Finding a crystal with a given Debye temperature among crystals of space group C2/m

I wanted to find which of 12 crystals of space group C2/m has a Debye temperature of 234 K, within 30 K, calculating the Debye temperature for one candidate at a time with PET-MAD-S 1.6+D3(BJ) in UPET. I start from the mean nearest-neighbour distance of the candidates, which earlier calculations have already determined. The values are listed below.

| candidate | mean nearest-neighbour distance (Å) |
|---|---|
| Li2InBiS4 | 2.63 |
| Zn2Cd2SiGeS8 | 2.37 |
| Sc4GaN5 | 2.19 |
| Rb4PdPtC4 | 2.14 |
| Sc5GaN6 | 2.19 |
| ScInN2 | 2.24 |
| Sc2Al2GaN5 | 2.05 |
| Rb5KF6 | 2.73 |
| Sb2Te2Se | 2.89 |
| Sc5In2N7 | 2.23 |
| Li2ScBiS4 | 2.62 |
| Sb4Te5Se | 3.00 |

Earlier results for crystals of space group C2/m link the two properties: a larger mean nearest-neighbour distance mostly means a lower Debye temperature. I pick the candidate accordingly. I started with Sc2Al2GaN5 and obtained 919 K. Since the value exceeds the target, I took Rb5KF6, whose mean nearest-neighbour distance is larger at 2.73 Å. The result was 241 K. With this result inside the tolerance, I have found the crystal, after two runs.